**Screening crystals of 5 elements by effective electron mass**

The aim is to find, among 11 crystals of 5 elements, a crystal whose effective electron mass comes to 0.34 mₑ within 0.01 mₑ. The effective electron mass of one candidate at a time is calculated with PBE+D3(BJ) in SIESTA 5.4.2.

For each candidate, the band gap is already available from earlier calculations and is collected in the table that follows.

\begin{tabular}{lrr}
\hline
candidate & structure & band gap (eV) \\
\hline
AlGaIn2TeSe3 & Cm & 0.683 \\
MgZnSiGeO6 & R3 & 3.365 \\
AlGaInSe2S & Cm & 1.142 \\
Mg2Zn3SnSe3S3 & P31m & 1.068 \\
KBa2Na3Sn2O8 & P1 & 1.415 \\
Mg2ZnHgTe3Se & Pm & 0.561 \\
MgZnCdS2O & Cmc2\_1 & 1.342 \\
KBaNaSnO4 & P-1 & 1.311 \\
Al2GaIn3Se4S2 & Cm & 0.964 \\
Zn6AlGa2BN8 & P1 & 0.868 \\
Zn2Cd2GeSnO8 & Pmm2 & 0.419 \\
\hline
\end{tabular}

In earlier results for crystals of 5 elements, a larger effective electron mass mostly appears together with a larger band gap, and the search used this relation to decide which candidates to calculate.

The search starts with Mg2ZnHgTe3Se, whose effective electron mass comes out at 0.08 mₑ. To bring the value up, the search turns to KBa2Na3Sn2O8, which has a larger band gap of 1.415 eV. Its result is 0.34 mₑ. That result matches the target of 0.34 mₑ, so this crystal is the one that was sought.